The question was at which share of Ge replaced by Si the formation energy of Zr3Ge3N8 (C2) would reach -0.64 eV/atom, within 0.02 eV/atom, and we answered it with PBE calculations in GPAW. Only the settings 0, 33.3, 66.7 and 100 % are admissible for the calculations.

Our first try was at 66.7 %, which came out at -0.98 eV/atom. That was too low, and from one run we could not tell which way to move, so we ran a second one at 33.3 %. It gave -0.75 eV/atom. We were moving the right way without getting there yet, so we pushed on to 0 % and got -0.63 eV/atom. That fell inside the tolerance, and we were done after three runs. Between the runs, an interpolation put exactly -0.64 eV/atom at roughly 2.8 %.